To find the share of I replaced by Cl that brings the lattice parameter a of PbI2 (single layer) to 4.3583 Å within 0.0200 Å, a series of PBEsol calculations was run in VASP 6.6.1. Calculations are, however, available only at 0, 16.7, 50, 83.3 and 100 %, so the answer must be drawn from these settings alone.

Starting at 0 %, one obtains 4.5385 Å.

At the extreme setting tried first, the value came out too high. This leaves only the settings on one side of it, and of these 50 % is the next to be tried, yielding 4.4048 Å.

On a linear estimate, the target should be met at approximately 67 %. The closest setting on offer is 83.3 %, and there the result is 4.3246 Å.

Thus no available setting reproduces the target of 4.3583 Å to within the tolerance. It lies between the values obtained for the adjacent settings 50 % and 83.3 %. The closer is 83.3 %, with 4.3246 Å, and interpolating in a straight line between the two gives about 69 %.